Here 9 crystals that contain bismuth are screened for a linear thermal expansion coefficient at 300 K of 13.19 ×10⁻⁶/K, within 0.50 ×10⁻⁶/K. The linear thermal expansion coefficient at 300 K of each candidate is computed separately with PET-OMAD-S in UPET. The table below lists the bulk modulus for each candidate. The values come from earlier calculations.

| candidate | structure | bulk modulus (GPa) |
|---|---|---|
| AgBiTe2 | R-3m | 50 |
| PtBiSe | P2_13 | 100 |
| Ba2Mg4Bi3As | Cm | 36 |
| Tl2Bi2TeSe3 | Cm | 35 |
| Bi2SO2 | P-3m1 | 102 |
| Sr6BiSbN2 | Fm-3m | 51 |
| ZrCoBi | half-Heusler | 123 |
| Mg4Ag4BiSb3 | P-43m | 60 |
| RhBi | NiAs type | 126 |

Within crystals that contain bismuth, earlier results show a trend. Those whose bulk modulus is higher mostly have a linear thermal expansion coefficient at 300 K that is smaller. This trend guides which candidate is taken next.

ZrCoBi is calculated first. The result is 8.00 ×10⁻⁶/K. A result that is too low calls for a lower bulk modulus. The candidate PtBiSe has 100 GPa. It yields 9.64 ×10⁻⁶/K. A straight line through the last two points indicates a bulk modulus of about 50 GPa, and AgBiTe2, whose bulk modulus of 50 GPa is the nearest among the rest, returns 23.56 ×10⁻⁶/K. Since the result is too high, Mg4Ag4BiSb3 is chosen next for its higher bulk modulus of 60 GPa. It yields 20.24 ×10⁻⁶/K. The four runs did not yield a crystal that meets the target of 13.19 ×10⁻⁶/K. On the basis of the results and the search rule, such a crystal would have a bulk modulus between 60 GPa and 100 GPa. There is no remaining candidate in that range. The closest value obtained was 9.64 ×10⁻⁶/K, for PtBiSe.